### Screening crystals that contain magnesium for a desired formation energy

Among 17 crystals that contain magnesium, a crystal is sought whose formation energy is -0.9279 eV/atom, within 0.1000 eV/atom. Each candidate is calculated in turn with PBE, using CP2K.

The table below lists the mean nearest-neighbour distance for each candidate, taken from earlier calculations.

| candidate | mean nearest-neighbour distance (Å) |
|---|---|
| MgCd5O6 (C2) | 2.14 |
| Ca2MgHgPd (Imm2) | 2.95 |
| MgCdO2 (P4/mmm) | 2.30 |
| Mg3Se2S (I-4m2) | 2.56 |
| Sr2MgWO6 (Fm-3m) | 2.12 |
| Mg3SeS2 (I-4m2) | 2.51 |
| Mg2TeS (R-3m) | 2.79 |
| MgSiO3 (R-3c) | 1.70 |
| MgO2 (fluorite) | 2.17 |
| MgCdCo4O8 (F-43m) | 1.96 |
| Mg2Al5 (I4/mmm) | 2.89 |
| Mg3Sn (Cu3Au type) | 3.22 |
| Mg3ZnSe4 (Cmmm) | 2.71 |
| Mg2TiGeO6 (R3) | 1.93 |
| MgPbC2N4 (C2/m) | 1.53 |
| Mg4ZrSiO8 (C2/m) | 1.92 |
| Mg3ZnO4 (R-3m) | 2.14 |

For crystals that contain magnesium, previous results indicate that the formation energy is mostly higher where the mean nearest-neighbour distance is larger. Candidates are chosen accordingly.

First, Mg3Se2S is calculated, giving -1.2397 eV/atom.

Since the result is too low, Mg3ZnSe4 is chosen next for its larger mean nearest-neighbour distance of 2.71 Å. The result is -0.9964 eV/atom.

This lies within the tolerance of the target, and the crystal is the one looked for. The search ends after two runs.